### Screening crystals that contain lithium by effective electron mass

Question: which of the 9 crystals that contain lithium reaches an effective electron mass of 0.910 mₑ, within 0.030 mₑ? It is answered by calculating one candidate at a time with mBJ in VASP. The crystal structures were relaxed beforehand with another method, HSE06.

From earlier calculations, the candidates have the band gaps shown in the table.

```json
[
  {"candidate": "Li8SiSnO8 (Amm2)", "band gap (eV)": 5.35},
  {"candidate": "Li8GeSnO8 (Amm2)", "band gap (eV)": 5.28},
  {"candidate": "Li8TiSnO8 (Amm2)", "band gap (eV)": 5.36},
  {"candidate": "LiAl2AgTe4 (I-4)", "band gap (eV)": 2.64},
  {"candidate": "LiAl2AgSe4 (I-4)", "band gap (eV)": 3.02},
  {"candidate": "LiAl2AgS4 (I-4)", "band gap (eV)": 3.75},
  {"candidate": "Li8ZrSnO8 (Amm2)", "band gap (eV)": 5.17},
  {"candidate": "LiScO2 (R-3m)", "band gap (eV)": 5.61},
  {"candidate": "Li8SnPbO8 (Amm2)", "band gap (eV)": 3.49}
]
```

Earlier results for crystals that contain lithium show that those with a larger band gap mostly have a larger effective electron mass. This guides the choice of the next candidate. The search begins with LiScO2, which gives 1.742 mₑ. The result lies above the target, so Li8SnPbO8, whose band gap is smaller at 3.49 eV, is tried. It gives 0.823 mₑ. The straight line through the last two points meets the target at a band gap near 3.69 eV. The candidate closest to this is LiAl2AgS4 (3.75 eV): 0.342 mₑ. With LiAl2AgS4, the result moved away from the target, which the rule of thumb did not predict. Band gap is not everything, and the search continues. Since the value is too low, the search moves to a larger band gap. The choice is Li8ZrSnO8 (5.17 eV), which gives 0.893 mₑ. Here the crystal meets the target of 0.910 mₑ, and no further candidates need checking.